The question to be answered is which of 15 crystals that contain chlorine has a minimum direct gap of 7.80 eV, within 0.20 eV. The minimum direct gap is calculated for one candidate at a time with mBJ in VASP. The geometries were taken from an earlier relaxation carried out with PBEsol. For all candidates, the mean atomic mass is known in advance. The values are as follows.

| candidate | structure | mean atomic mass (u) |
|---|---|---|
| RbHClF | Ima2 | 35.2 |
| Cs2InAgCl6 | Fm-3m | 70.1 |
| Na2ScH4ClO4 | P4/nmm | 16.2 |
| Cu3TeS3Cl | R3m | 56.2 |
| Na3Ca2Cl7 | I4/mmm | 33.1 |
| Na2AlH4ClO4 | P4/nmm | 14.7 |
| Cs3Ca2Cl7 | I4/mmm | 60.6 |
| YClO | P4/nmm | 46.8 |
| K3Ca2Cl7 | I4/mmm | 37.1 |
| Rb2PtCl4 | P4/mmm | 72.5 |
| CsHClF | Ima2 | 47.1 |
| CsCdCl3 | cubic perovskite | 70.3 |
| Na2GaH4ClO4 | P4/nmm | 18.3 |
| Rb3Ca2Cl7 | I4/mmm | 48.7 |
| Na2InH4ClO4 | P4/nmm | 22.0 |

For crystals that contain chlorine, earlier results indicate that the minimum direct gap is mostly smaller where the mean atomic mass is higher. This trend is used in choosing the next candidate.

The search is begun with CsCdCl3, for which 4.35 eV is obtained.

Since the result falls short of the target, the next candidate should have a lower mean atomic mass. K3Ca2Cl7 is chosen (37.1 u), and 6.80 eV is obtained.

Drawing a straight line through the two most recent results places the target near a mean atomic mass of 23.5 u. The candidate closest to this is Na2InH4ClO4 (22.0 u), which yields 6.34 eV.

Against expectation, Na2InH4ClO4 has taken the search further from the target. Thus the mean atomic mass alone does not decide the outcome, and further candidates must be tried. A value below the target calls for a crystal with a lower mean atomic mass. The choice falls on Na2AlH4ClO4 (14.7 u), which yields 7.83 eV.

The crystal sought has thus been found, after four runs.